### Search over the biaxial strain in the (0001) plane for a desired volume per atom of GaInAsN (R3m)

For GaInAsN (R3m), the aim is a volume per atom of 19.529 Å³ within 0.040 Å³. The biaxial strain in the (0001) plane is varied, and each setting is calculated with PBE in VASP. The calculations are restricted to the following settings: -1.2, 0, +1.2 and +2.4 %.

The first run, at +1.2 %, gives 20.070 Å³. With the value too high, the choice of the next setting follows from the fact that stretching a crystal usually gives it more volume. Accordingly, 0 % is tried next, and it yields 19.787 Å³.

Drawing a straight line through the two most recent points gives roughly −1.1 % for the target. The closest setting we can use is −1.2 %, and it yields 19.525 Å³. The search is therefore complete after three runs.

All runs discussed so far are summarized in the following table, listed in the sequence in which they were carried out.

```
strain (%),volume per atom (Å³)
1.2,20.070
0,19.787
-1.2,19.525
```